**Target density of ZnSnP2 (I-42d) and the biaxial strain in the (001) plane that yields it**

This section determines the biaxial strain in the (001) plane that gives ZnSnP2 (I-42d) a density of 4.395 g/cm³, within 0.009 g/cm³, from HSE06 calculations in VASP. The available settings are limited to -2, -1, 0, +1 and +2 %.

The search begins at 0 %, which gives 4.490 g/cm³. The current value is too high. Since stretching a crystal usually lowers its density, the next run uses +2 % and gives 4.400 g/cm³. This value is within the tolerance, which ends the search.